Of 9 crystals that contain tin, which reaches a density of 4.6 g/cm³, within 0.2 g/cm³? Calculations with PBE in VASP 6.6.1 answer this, one candidate at a time.

The following table gives the known mean atomic mass of each candidate.

| candidate | mean atomic mass (u) |
|---|---|
| Si3Sn4C (Pm) | 71.39 |
| SnSiO4 (P-3m1) | 35.13 |
| CdSnSe2 (R-3m) | 97.27 |
| CuAuSn2 (Pmma) | 124.48 |
| Cu2SnS3 (Cc) | 57.00 |
| Si7SnC8 (Pm) | 25.71 |
| Sn3As4 (I-43d) | 93.69 |
| Ba2CaSn3O9 (Amm2) | 54.32 |
| AuSn2 (Pbca) | 144.80 |

Among crystals that contain tin, those with a higher mean atomic mass have mostly had a higher density in earlier results, and the search uses this. The first candidate is Sn3As4, with a density of 5.4 g/cm³. This is too high, so the next candidate has a lower mean atomic mass: Si3Sn4C, with 71.39 u. It gives 5.3 g/cm³. The value lies above the target, so Cu2SnS3 is chosen for its lower mean atomic mass, 57.00 u. It yields 4.6 g/cm³. This is within the tolerance, and the search stops at this crystal after three runs.